This search goes through 11 crystals of space group P1 to find one with a shear modulus of 31 GPa within 1 GPa. The calculations use PET-OMat-S in UPET, one crystal at a time.

For each candidate, the mean nearest-neighbour distance is already known from previous calculations. The values are:

```
candidate       mean nearest-neighbour distance (Å)
Al4Co2CuPt                                   2.4306
Sc2Al6Ga3InP12                               2.3982
ZnCd5W2N8                                    2.0191
SiGe2Pb                                      2.5133
MgZnCd2TeS3                                  2.4763
ScAlBr5Cl                                    2.4941
SiPb11                                       3.2744
Mg7Zn2CdSe4S6                                2.4618
AlIn4Sb4As                                   2.6982
AlGa4In7As12                                 2.5473
ScAl6Ga3In2P12                               2.3992
```

Among crystals of space group P1, a larger mean nearest-neighbour distance has mostly gone together with a lower shear modulus in earlier results. The search uses this as a guide.

The first candidate is MgZnCd2TeS3, and its shear modulus comes out as 19 GPa. Since the value is too low, the next candidate is Sc2Al6Ga3InP12, with a smaller mean nearest-neighbour distance of 2.3982 Å. Its result is 31 GPa. This is the crystal that was looked for, so the search ends here.